# A screen of crystals that contain barium by effective electron mass

Among 10 crystals that contain barium, one was sought with an effective electron mass of 0.412 mₑ, within 0.010 mₑ. The rev-vdW-DF2 calculations, run in VASP 6.6.1, took one candidate at a time.

The minimum direct gap of the candidates had been calculated before, and the values appear in the table below.

| candidate | minimum direct gap (eV) |
|---|---|
| BaSrTi2O6 (P4/mmm) | 1.833 |
| Ba3SnI8 (P3m1) | 1.876 |
| BaSnO2 (P4/nmm) | 2.316 |
| BaS (rock salt) | 2.215 |
| BaGeI2F2 (R-3m) | 1.611 |
| Ba2Bi2Se5 (P-3m1) | 0.449 |
| BaTiO3 (P4mm) | 2.209 |
| BaSnO2 (Pma2) | 1.750 |
| BaSnCl4 (R-3m) | 3.797 |
| BaP2H4O4 (Ccce) | 5.157 |

Among crystals that contain barium, a larger minimum direct gap had mostly gone together with a larger effective electron mass in earlier results. The search made use of this.

First came BaP2H4O4, and its effective electron mass turned out to be 0.738 mₑ. The value was too high, pointing to a smaller minimum direct gap. The next candidate, BaS with 2.215 eV, gave 0.437 mₑ. According to a linear estimate, the target corresponded to a minimum direct gap of about 1.971 eV. The best match left was Ba3SnI8, at 1.876 eV, giving 0.502 mₑ. The result for Ba3SnI8 moved away from the target, against the rule of thumb, so the minimum direct gap was not all that counted. The search went on. Since the value was above the target, BaSnO2 (Pma2) was tried next, with a smaller minimum direct gap of 1.750 eV. The result was 0.409 mₑ. This was the crystal in question, since its value lay within the tolerance of the target.